For ZrHfCl8 (P2), the biaxial strain in the (001) plane is varied until the volume per atom comes within 0.050 Å³ of 27.068 Å³, with each setting calculated in VASP at the PBE+D3(BJ) level. Runs are possible at the following settings only: -0.75, 0, +0.75 and +1.5 %.

The search is started at 0 %, where 27.413 Å³ is found. The next setting is -0.75 %, since the value so far is too high and stretching a crystal usually gives it more volume. The run with -0.75 % returns 27.086 Å³. The search therefore ends, the target of 27.068 Å³ having been reached within the tolerance after two runs.